### The mean nearest-neighbour distance of Al2SbAs (R3m) as a function of biaxial strain in the (11-20) plane

At which biaxial strain in the (11-20) plane does the mean nearest-neighbour distance of Al2SbAs (R3m) come to 2.5248 Å, within 0.0020 Å? We answer this with r2SCAN+rVV10 calculations in VASP. Runs are available at -1, 0, +1 and +2 % and at no other setting.

A first calculation at 0 % gives 2.5134 Å. With the value too low, the study turns to the side that the physics favours, because stretching a crystal usually moves its atoms apart. It runs +1 % and obtains 2.5244 Å. The value is close enough to the target, so the search concludes after two runs.